Screening crystals of three elements for a given effective electron mass

We search 12 crystals of three elements for an effective electron mass of 1.06 mₑ, within 0.04 mₑ. Each candidate is calculated in turn with r2SCAN in VASP. For each candidate, the band gap is known from earlier work. The table collects these results.

```
candidate     structure  band gap (eV)
TaAlPt     half-Heusler           0.83
SiSn3O8            P2/m           2.21
TaBiO4            P-4m2           1.44
Cs5KS6             Amm2           1.89
KAgI2             P-3m1           2.84
CaZn2O3           I-4m2           1.89
In4AsP3            Amm2           0.74
La2Zr2O7          Fd-3m           4.53
Sc4InN5            Immm           1.00
LiGaC          P6_3/mmc           1.30
Sr3SiO             Imma           0.41
TiZnN2             P3m1           1.35
```

Earlier results for crystals of three elements show that those with a larger band gap mostly have a larger effective electron mass. This guides the choice of candidate.

Sc4InN5 is calculated first. It gives 0.34 mₑ. Too low. The next candidate should have a larger band gap. KAgI2, at 2.84 eV, gives 0.27 mₑ. This result goes the wrong way. By the rule of thumb, KAgI2 should have come closer. Clearly the band gap is not the only factor. The search continues. Since the result is too low, La2Zr2O7 comes next. Its band gap of 4.53 eV is larger. The calculation gives 1.07 mₑ. The crystal matches the target within the tolerance. The search ends.